The target is a bulk modulus of 159.56 GPa, within 5.00 GPa. The candidates are 11 crystals of the NiAs type. Each run uses PET-OMat-S in UPET 0.3.1 on one candidate. For each candidate, the mean nearest-neighbour distance is already known from previous calculations. The table collects these values.

| candidate | mean nearest-neighbour distance (Å) |
|---|---|
| ScSe | 2.76 |
| AlAg | 2.82 |
| ZrS | 2.65 |
| CoAg | 2.71 |
| CrP | 2.33 |
| InSb | 3.10 |
| PtSb | 2.80 |
| AlRh | 2.58 |
| AgPt | 2.82 |
| GeSn | 2.94 |
| RhPb | 2.78 |

Among crystals of the NiAs type, a larger mean nearest-neighbour distance mostly goes with a lower bulk modulus. The search uses this to pick candidates. CoAg is calculated first. It gives 127.11 GPa. The value is below the target. The next candidate should have a smaller mean nearest-neighbour distance. AlRh has 2.58 Å, and it gives 162.04 GPa. This value is close enough to the target. No further crystal is checked.